Problem: find the thickness of a film with (11-20) faces for which the electron affinity of HfSiC2 (P3m1) is 3.291 eV, within 0.040 eV. Method: calculations with PBEsol, carried out in GPAW with local orbitals. The geometry of each crystal was taken from a previous relaxation with LDA. Keep in mind that the crystal can be computed at 5, 6.7, 8.3 and 10 Å only.

We start at 10 Å. The result is 2.505 eV. Next comes 6.7 Å, which gives 2.669 eV. It is chosen because the first run, made at the extreme setting, gave a value that was too low, so only settings on the opposite side are left to try. The direction was right, the step too short. A run at 5 Å, further in the same direction, gives 3.267 eV. The search is therefore complete after three runs, with the result within the tolerance.